To find the biaxial strain in the (001) plane that gives Na3SbSe4 (I-43m) a mean nearest-neighbour distance of 2.715 Å (within 0.001 Å), I ran the unnamed code with PBEsol at several settings. The calculations can only be done at -1, 0, +1 and +2 %, so those are the values to pick from.

The starting point was 0 %, which gave 2.705 Å. So far the value is too low. Since stretching a crystal usually moves its atoms apart, the next setting should be +1 %. It gives 2.710 Å. A linear estimate from the last two runs puts the target near +2.0 %. I used +2 %, the closest setting available. The result was 2.715 Å. This lies within the tolerance of the target. The search took three runs.